## Finding the biaxial strain in the (0001) plane that gives WMoTe2Se2 (P3m1) a wanted minimum direct gap

Question: at what biaxial strain in the (0001) plane is the minimum direct gap of WMoTe2Se2 (P3m1) equal to 1.45 eV, within 0.02 eV? Method: HSE06 calculations with PySCF. The structures themselves were relaxed with rev-vdW-DF2, not with the method used for the values. Keep in mind that runs can be done at -1.5, 0, +1.5 and +3 % and nowhere in between.

The first run, at 0 %, gives 1.59 eV. We are too high, and a single run says nothing about the direction. So we also run at +1.5 %, which gives 1.45 eV. That is close enough to the target of 1.45 eV, and we are done after two runs.